The question considered here is which of 11 crystals that contain cobalt has a maximum atomic spin moment of 0.59 μB, within 0.05 μB. The maximum atomic spin moment is calculated for one candidate at a time with LDA in GPAW. These calculations start from structures that had been relaxed with PBE.

For each of the candidates, the density of states near the Fermi level is already known from previous calculations and is shown below.

| candidate | DOS within 0.2 eV of the Fermi level (states/eV per atom) |
|---|---|
| Co5Ru (P2/m) | 1.6 |
| Co3Rh (Cmmm) | 1.4 |
| MnCo7 (P4/mmm) | 1.5 |
| CoNi3B2 (Fmm2) | 0.8 |
| AlCo2Ag2Bi (P3m1) | 1.2 |
| Co5Si3Ge2 (P4/mmm) | 0.8 |
| CoAuC2 (Amm2) | 1.0 |
| CoCuSe2 (P3m1) | 1.0 |
| CoCu6Pt (P-6m2) | 0.8 |
| CaCo2As2 (I4/mmm) | 0.6 |
| FeCo2NiB4 (Pm) | 0.3 |

The selection is guided by a trend found earlier for crystals that contain cobalt: those with a higher density of states near the Fermi level tend to have a larger maximum atomic spin moment.

Starting with FeCo2NiB4, one obtains a maximum atomic spin moment of 0.02 μB.

The value lies below the target. The search therefore turns to CaCo2As2, whose density of states near the Fermi level of 0.6 states/eV per atom is higher, and obtains 0.60 μB.

The search thus ends with this crystal, whose value matches the target of 0.59 μB within the tolerance.